Among 11 point defects in crystals that contain germanium, one is sought with a maximum gap near the Fermi level of 0.702 eV, within 0.090 eV. Since each maximum gap near the Fermi level must be calculated with PBE in VASP, the candidates are taken one by one. The following table gives the distance to the site's neighbours of the candidates, as obtained in earlier calculations.

```json
[
  {"candidate": "Ge2SiN4", "crystal structure": "I-42d", "defect": "In-doped, cell of 28 atoms", "mean distance to neighbours (Å)": 2.0895},
  {"candidate": "Hf2GeO6", "crystal structure": "C222", "defect": "16.7% N", "mean distance to neighbours (Å)": 2.0284},
  {"candidate": "Zr2Pt2SiGe", "crystal structure": "R3m", "defect": "Au-doped, cell of 24 atoms", "mean distance to neighbours (Å)": 2.7168},
  {"candidate": "Ge3N4", "crystal structure": "I-43d", "defect": "O-doped, cell of 28 atoms", "mean distance to neighbours (Å)": 1.9553},
  {"candidate": "HfGeO4", "crystal structure": "Cmmm", "defect": "Al-doped, cell of 24 atoms", "mean distance to neighbours (Å)": 1.9710},
  {"candidate": "Na2ZnGeO4", "crystal structure": "C2/m", "defect": "Cu-doped, cell of 32 atoms", "mean distance to neighbours (Å)": 2.1444},
  {"candidate": "GeC7", "crystal structure": "P-43m", "defect": "B-doped, cell of 64 atoms", "mean distance to neighbours (Å)": 1.6127},
  {"candidate": "KNaGeF6", "crystal structure": "F-43m", "defect": "4.17% O", "mean distance to neighbours (Å)": 1.8599},
  {"candidate": "SiGeSn2O8", "crystal structure": "Cmm2", "defect": "Sb-doped, cell of 24 atoms", "mean distance to neighbours (Å)": 2.0925},
  {"candidate": "Mg2GeSnO6", "crystal structure": "R3", "defect": "Bi-doped, cell of 40 atoms", "mean distance to neighbours (Å)": 2.2452},
  {"candidate": "Ti2Pt2SiGe", "crystal structure": "R3m", "defect": "Sc-doped, −0.8% biaxial strain in the (0001) plane, cell of 24 atoms", "mean distance to neighbours (Å)": 2.8516}
]
```

The choice is guided by earlier results for point defects in crystals that contain germanium, which show that those with a larger distance to the site's neighbours mostly have a smaller maximum gap near the Fermi level.

The calculation for B-doped GeC7, the first candidate, yields 2.506 eV. This is too high, so a crystal with a larger distance to the site's neighbours is chosen next: Bi-doped Mg2GeSnO6, with a distance to the site's neighbours of 2.2452 Å. It gives 1.379 eV. According to a straight line through the last two points, the target lies at a distance to the site's neighbours of about 2.6251 Å. The remaining candidate closest to this is Au-doped Zr2Pt2SiGe (2.7168 Å), giving 1.148 eV. Since the value lies above the target, Sc-doped Ti2Pt2SiGe follows, with its larger distance to the site's neighbours of 2.8516 Å. It yields 0.742 eV. Since this is within the tolerance, this crystal is the one that was looked for.